### The share of In replaced by Al at which MgIn2S4 (spinel) reaches the wanted lattice parameter a

The aim was a lattice parameter a of 10.5762 Å for MgIn2S4 (spinel), within 0.0300 Å, by adjusting the share of In replaced by Al. All runs were PBE calculations in the unnamed plane-wave code. The calculations can only be run at 0, 25, 50, 75 and 100 %.

The first run, at 0 %, gave 10.8912 Å. The first run used a setting at one end of the range, and its result was too high. That leaves only the settings on one side, so I tried 25 % next, which gave 10.7323 Å. Drawing a straight line through the last two results gives about 50 % for the target. The closest setting I could use was 50 %, and there the result was 10.5709 Å. That falls within the tolerance, so no further runs were needed.